The question addressed here is which of 13 crystals that contain sulfur has a maximum zone-centre phonon frequency without LO shift of 282.12 cm⁻¹, within 4.00 cm⁻¹. The maximum zone-centre phonon frequency without LO shift is calculated with PET-OMat-S in UPET 0.3.1, one candidate at a time. The mean atomic mass of each candidate is already known and is listed below.

| candidate | structure | mean atomic mass (u) |
|---|---|---|
| Mg2NbAlS6 | R3 | 36 |
| Cd3SnTe2S2 | P4/mmm | 97 |
| ZnPbSeS | R3m | 96 |
| Cr2NiS4 | spinel | 42 |
| Cd2BiAsS6 | P-31m | 70 |
| MnZnCdS3 | Imm2 | 55 |
| MnAlSbS | R3m | 59 |
| Zn8Se3S5 | P3m1 | 58 |
| MgHg5S6 | P3m1 | 102 |
| Sr4NbSbS8 | C2/m | 59 |
| Zn3Te2S | P3m1 | 81 |
| HfS2 | Fd-3m | 81 |
| LiAlS2 | P6_3/mmc | 25 |

Within crystals that contain sulfur, earlier results show a lower maximum zone-centre phonon frequency without LO shift mostly accompanying a higher mean atomic mass, which guides the selection. For Cd2BiAsS6, the first candidate, the calculated maximum zone-centre phonon frequency without LO shift is 310.25 cm⁻¹. Since the value is too high, a candidate with a higher mean atomic mass follows, namely Zn3Te2S with 81 u. The calculation gives 283.54 cm⁻¹. This crystal is therefore the one sought, and the search ends.